The aim is to find, among 10 crystals that contain aluminium, one with a band gap of 4.508 eV to within 0.200 eV. Each candidate was calculated in turn with LAK in VASP. Before the calculations, the structures were relaxed using PBEsol.

The mean atomic mass is already known for each candidate:

| candidate | mean atomic mass (u) |
|---|---|
| AlIn3P4 (I-42m) | 61.9 |
| ZrAl3 (Cu3Au type) | 43.0 |
| Al3Ga3P2N4 (Cm) | 34.0 |
| AlIn4P5 (R3m) | 64.1 |
| AlGaO3 (R-3) | 28.9 |
| AlGaIn2O6 (P-6m2) | 42.2 |
| Al7GaN8 (P3m1) | 23.2 |
| TiTaAl6 (Cmmm) | 48.8 |
| Hf4Al6AgAu (C2/m) | 98.4 |
| Y2AlGaN4 (P3m1) | 41.3 |

Earlier results for crystals that contain aluminium suggest that the band gap is mostly smaller where the mean atomic mass is higher, and the search uses this as a guide. We began with Hf4Al6AgAu, which gives 0.000 eV. Below the target, hence a lower mean atomic mass: TiTaAl6, with 48.8 u, gives 0.000 eV. Too low. A lower mean atomic mass should help, so Al7GaN8 (23.2 u) comes next, giving 4.504 eV. This is the crystal sought, so the search ends here.